**Choosing the biaxial strain in the (0001) plane that gives Ge2Sb2Te5 (P-3m1) its target in-plane stress**

Which biaxial strain in the (0001) plane gives Ge2Sb2Te5 (P-3m1) an in-plane stress of -0.64 GPa, within 0.10 GPa? Runs with rev-vdW-DF2 in VASP 6.6.1 settle this. The available settings are -1.6, -0.8, +0.8 and +1.6 %. Runs cannot be performed anywhere else.

Starting at +1.6 %, the calculation gives 1.17 GPa. The current result is too high. Given that more stretching needs more tensile stress, +0.8 % is the sensible next choice, and it yields 0.61 GPa. A straight line through the last two runs reaches the target at about -0.99 %. The nearest available setting is -0.8 %, which gives -0.63 GPa. This is within the tolerance of the target, so the search ends here.

For reference, all of the runs are set out below in the order in which they were made.

| strain (%) | in-plane stress (GPa) |
|---|---|
| 1.6 | 1.17 |
| 0.8 | 0.61 |
| -0.8 | -0.63 |